# Screening crystals that contain tellurium by formation energy

The question: which of 9 crystals that contain tellurium has a formation energy of -0.49 eV/atom, within 0.03 eV/atom? The formation energy is calculated with TPSS in VASP, one candidate at a time. The mean nearest-neighbour distance of every candidate is known from earlier calculations. Here they are.

```
candidate,mean nearest-neighbour distance (Å)
Mg3Te2Se (Imm2),2.671
In2TeS2 (I4_1md),2.554
ZnPb3Te4 (P-43m),2.878
Ca3TeC (Pm-3m),2.724
ZnHgTeSe (R3m),2.627
HfTeF2 (P4/mmm),2.243
Ge5Te3Se2 (R-3m),2.916
Al2TeS2 (I4_1md),2.346
Zn3Te2Se (Imm2),2.529
```

Earlier results on crystals that contain tellurium help here. Where the mean nearest-neighbour distance is larger, the formation energy is mostly higher. The next candidate is chosen on this basis. The first candidate is Al2TeS2. Its formation energy comes out as -0.91 eV/atom. We are below the target. We pick a crystal with a larger mean nearest-neighbour distance. That is Zn3Te2Se, with 2.529 Å, and it gives -0.49 eV/atom. The target was -0.49 eV/atom. This crystal meets it, so the search stops here.